## Pressure and the mean nearest-neighbour distance of Mg (hcp)

The aim was to find the pressure at which the mean nearest-neighbour distance of Mg (hcp) reached 3.13 Å, within 0.01 Å. Each run was a MACE-MPA-0 calculation in MACE 0.3.16. No runs were possible at settings other than 0, 2, 4 and 8 GPa.

The starting point was 0 GPa, where the value came out as 3.18 Å. At this point the result was too high. It is known that pressure usually brings the atoms closer together, so the search moved to 4 GPa. This gave 3.09 Å. A linear estimate from the last two runs put the target at about 2.2 GPa, so the next run was at 2 GPa, the closest setting available. It gave 3.13 Å. The result matched the target of 3.13 Å within the tolerance, and no further runs were made.